We seek a crystal among 12 crystals that contain antimony with a mean nearest-neighbour distance of 2.5181 Å, within 0.0300 Å. The mean nearest-neighbour distance is computed for one candidate at a time. The calculations use MACE-MPA-0+D3(BJ) in MACE. We already know the mean atomic mass of every candidate. The table lists these values.

| candidate | mean atomic mass (u) |
|---|---|
| Ca2InSbO6 (P4/mmm) | 41 |
| AlGa2InSbP3 (Pm) | 62 |
| Sb3AsSe6 (Cm) | 91 |
| NaSbO3 (P4/mbm) | 39 |
| Al3In3Sb2AsP3 (P31m) | 70 |
| CuSbI4 (P2/m) | 115 |
| Al2Ga4Sb3P3 (P-4m2) | 66 |
| Sb2Se2O (P4/nmm) | 83 |
| LiInBiSb7Te14 (Pm) | 124 |
| Bi4Sb4Te5SeS6 (Pm) | 112 |
| TaNb3Sb4 (Fdd2) | 118 |
| In4SbAsP2 (R3m) | 90 |

Earlier results for crystals that contain antimony show a pattern. Those with a higher mean atomic mass mostly have a larger mean nearest-neighbour distance. This guides the choice.

LiInBiSb7Te14 is calculated first. Its mean nearest-neighbour distance is 2.9968 Å. Too high. The next candidate needs a lower mean atomic mass. We take Al3In3Sb2AsP3, at 70 u. The result is 2.5167 Å. The result meets 2.5181 Å. So this crystal is the answer.